We determine the biaxial strain in the (11-20) plane at which the minimum optical phonon frequency of La2O3 (P-3m1) reaches 106.8 cm⁻¹ within 0.4 cm⁻¹, using PBEsol calculations in VASP. Runs are available at -4.5, -3, -1.5 and 0 % and at no intermediate values.

We start at 0 % and obtain 103.9 cm⁻¹. An initial calculation at the limit of the range gave a value below the target. Only settings in one direction are therefore left, and -1.5 % follows with 106.7 cm⁻¹. Agreement with the target of 106.8 cm⁻¹ is within the tolerance, which concludes the search after two runs.